This search identifies, among 9 cadmium-doped crystals, a crystal whose change in volume per atom equals 1.658 % within 0.050 %, calculating one candidate at a time (r2SCAN, VASP). Earlier calculations give the distance to the site's neighbours of each candidate:

| candidate | crystal structure | defect | mean distance to neighbours (Å) |
|---|---|---|---|
| AlGaIn4Sb6 | Pm | Cd-doped, cell of 24 atoms | 2.7945 |
| ScAuSn | half-Heusler | Cd-doped, cell of 48 atoms | 2.8685 |
| LuAl3 | P6_3/mmc | Cd-doped, cell of 24 atoms | 2.9865 |
| Hf5Al2C3 | R-3m | Cd-doped, cell of 30 atoms | 3.1658 |
| AlN | zinc blende | Cd-doped, cell of 54 atoms | 2.1532 |
| Y2Sc5InN8 | C222 | Cd-doped, cell of 32 atoms | 2.4443 |
| Mg3Zn5S8 | Pm | Cd-doped, cell of 32 atoms | 2.5154 |
| Li2CuP | P6_3/mmc | Cd-doped, cell of 32 atoms | 2.7358 |
| AuPS4 | I-4 | Cd-doped, cell of 24 atoms | 2.5612 |

Guided by earlier results, in which cadmium-doped crystals with a larger distance to the site's neighbours mostly show a smaller change in volume per atom, the search proceeds accordingly.

First, Cd-doped Hf5Al2C3 is calculated: 0.891 %. The result falls short of the target. Next is Cd-doped ScAuSn, with a smaller distance to the site's neighbours of 2.8685 Å, which yields 0.558 %. Contrary to the rule of thumb, Cd-doped ScAuSn moved the result away from the target. The distance to the site's neighbours alone does not decide, and the search goes on. To raise the result, the next candidate has a smaller distance to the site's neighbours: Cd-doped Mg3Zn5S8 at 2.5154 Å, yielding 1.677 %. This crystal meets the target of 1.658 %, ending the search after three runs.